### Determining the biaxial strain in the (0001) plane that yields a target mean nearest-neighbour distance in AlBN2 (P3m1)

The question considered here is which biaxial strain in the (0001) plane brings the mean nearest-neighbour distance of AlBN2 (P3m1) to 1.6448 Å, to within 0.0010 Å. It is answered by calculations in VASP with PBEsol. Runs were possible at -3, -2, -1 and 0 % only, and the discussion below is confined to these settings.

The first calculation, at 0 %, gives 1.6578 Å. At −1 %, the calculation gives 1.6527 Å. This setting was selected because the preceding value was too high and because stretching a crystal usually moves its atoms apart. The straight line defined by the last two results crosses the target at roughly −2.5 %. The run at −3 %, the nearest setting, gives 1.6427 Å. With the target bracketed by the runs at −3 % and −1 %, the next setting, −2 %, is taken from between them. It yields 1.6477 Å. No available setting reproduces the target of 1.6448 Å within the tolerance. The target lies between the results for the neighbouring settings −3 % and −2 %, yet neither is sufficiently close. The nearer of the two is −3 %, with 1.6427 Å, and a linear interpolation between the two results reaches the target at approximately −2.6 %.